**Selection of a crystal with a specified bulk modulus from crystals of space group P-43m that contain carbon**

Among 13 crystals of space group P-43m that contain carbon, one with a bulk modulus of 213.0 GPa, within 5.0 GPa, was sought. The bulk modulus was calculated for one candidate at a time with MACE 0.3.16 at the MACE-MPA-0 level.

The candidates are listed below together with their mean nearest-neighbour distance, taken from earlier calculations.

| candidate | mean nearest-neighbour distance (Å) |
|---|---|
| GeSn4C3 | 2.29 |
| TaSi3C4 | 1.94 |
| Ge7C | 2.22 |
| SiC7 | 1.63 |
| Ge5C3 | 2.09 |
| SiSn3C4 | 2.03 |
| SnC7 | 1.68 |
| Si7C | 2.12 |
| W4GeC3 | 2.12 |
| Sn5C3 | 2.33 |
| GePb4C3 | 2.40 |
| Ta3SiC4 | 1.95 |
| Si3SnC4 | 1.95 |

For crystals of space group P-43m that contain carbon, it was found earlier that the bulk modulus is mostly lower where the mean nearest-neighbour distance is larger. This trend is used in selecting candidates.

1. The first candidate was W4GeC3, for which a bulk modulus of 106.7 GPa was obtained.
2. A result below the target was obtained, so SnC7 was selected, having a smaller mean nearest-neighbour distance of 1.68 Å. The calculation gave 214.9 GPa.

This crystal is therefore the one that was sought, and the search is ended.